To identify which of 10 crystals that contain fluorine had an effective electron mass of 0.326 mₑ within 0.010 mₑ, the candidates were calculated individually with LDA in SIESTA. The following table records the band gap of the candidates, taken from calculations made earlier.

```
candidate,band gap (eV)
Ba3SrF8 (Pm-3m),6.4
Cd3Br4F2 (I4/mmm),1.8
Ba3In2O5F2 (I4/mmm),1.9
NaLiMg2F6 (Amm2),7.0
YAgF4 (R-3m),2.0
YTaPb2F12 (C222),4.3
BiTeF (P6_3mc),0.8
CaF2 (fluorite),7.4
SrCdAsF (P4/nmm),1.0
RbNaPb2F6 (P4/mmm),2.3
```

Earlier work on crystals that contain fluorine had shown a general tendency for a larger band gap to accompany a larger effective electron mass, and the search followed this tendency.

The search began with Ba3SrF8, which gave an effective electron mass of 0.560 mₑ. To lower the result, a candidate with a smaller band gap was selected, namely RbNaPb2F6 (2.3 eV). It gave 0.446 mₑ. As the value exceeded the target, the next candidate was YAgF4, whose band gap was smaller at 2.0 eV. The result was 0.549 mₑ. Against the expected tendency, YAgF4 gave a value further from the target, so the band gap could not account for everything. Being too high, the result led to the choice of Cd3Br4F2, a crystal with a smaller band gap of 1.8 eV, which yielded 0.245 mₑ. The value lay below the target, so the search moved to a larger band gap. For Ba3In2O5F2, with 1.9 eV, the calculation gave 0.326 mₑ. This crystal matched the target of 0.326 mₑ, and the search ended after five runs.